**Finding a crystal with a chosen maximum zone-centre phonon frequency without LO shift among crystals of four elements**

Among 11 crystals of four elements, one with a maximum zone-centre phonon frequency without LO shift of 129 cm⁻¹, within 10 cm⁻¹, is to be found. Candidates are calculated one by one with rev-vdW-DF2 in VASP.

The mean atomic mass is already known for every candidate, as listed below.

```
candidate  structure  mean atomic mass (u)
Ag2PbAsI        P3m1                 125.0
MoSnSe2S2      P-6m2                  72.8
SiPbSbP          R3m                  97.0
Ag2PbSbI        P3m1                 134.3
Ag2PbBiI        P3m1                 151.8
HfPtSe2S2         Cm                  99.3
WMoTeS3           Pm                  83.9
Ag2PbPI         P3m1                 116.2
WMoTe2S2       P-6m2                  99.9
HfPtSe2S2       P3m1                  99.3
NbPtSe2S2       P3m1                  85.0
```

We can be guided by a trend seen before in crystals of four elements: those with a higher mean atomic mass mostly have a lower maximum zone-centre phonon frequency without LO shift.

A calculation for WMoTeS3 comes first and yields 419 cm⁻¹. This is too high, so we turn to a crystal with a higher mean atomic mass: Ag2PbSbI, with 134.3 u. It gives 157 cm⁻¹. The result is above the target. The next candidate should have a higher mean atomic mass, so we take Ag2PbBiI (151.8 u) and obtain 128 cm⁻¹. The result fits the target of 129 cm⁻¹, so this is the crystal we wanted. In all, the search took three runs.